Matching a wanted mean nearest-neighbour distance among crystals that contain tungsten

This report tracks a search among 14 crystals that contain tungsten for a mean nearest-neighbour distance of 2.750 Å within 0.030 Å, using PBEsol in Quantum ESPRESSO 7.5, one candidate per run. The mean atomic mass is available for all candidates:

| candidate | structure | mean atomic mass (u) |
|---|---|---|
| Co2Ni2WSi7 | R3m | 51.31 |
| TiWN2 | Pmm2 | 64.93 |
| TaAl6W | P4/mmm | 65.84 |
| Hf2W3N5 | I4/mmm | 97.85 |
| TaW2Mo | P2/m | 161.15 |
| V3W2MoSi3 | I4mm | 77.86 |
| ReWMoO9 | P2/m | 50.83 |
| ZrWMo4N6 | P3m1 | 61.91 |
| TiAl6W | Cmmm | 49.20 |
| TaWSi2C4 | P3m1 | 58.63 |
| AlCuW2O8 | P2 | 48.85 |
| Ag4WMoO8 | F-43m | 59.95 |
| VWBC | Amm2 | 64.40 |
| WO3 | P2_1/c | 57.96 |

Earlier results show that for crystals that contain tungsten the mean atomic mass and the mean nearest-neighbour distance mostly rise together: a higher mean atomic mass, a larger mean nearest-neighbour distance. The choice follows this rule. The first calculation, for V3W2MoSi3, gives 2.594 Å. This is too low, so next is a crystal with a higher mean atomic mass: Hf2W3N5, with 97.85 u. It gives 2.141 Å. Contrary to the rule of thumb, Hf2W3N5 moved the result away from the target. Mean atomic mass alone does not decide it, and we go on. Since the value is too low, we pick TaW2Mo, whose mean atomic mass is higher at 161.15 u. The result is 2.736 Å. That matches the target of 2.750 Å, so this crystal is the one sought. The search ends after three runs.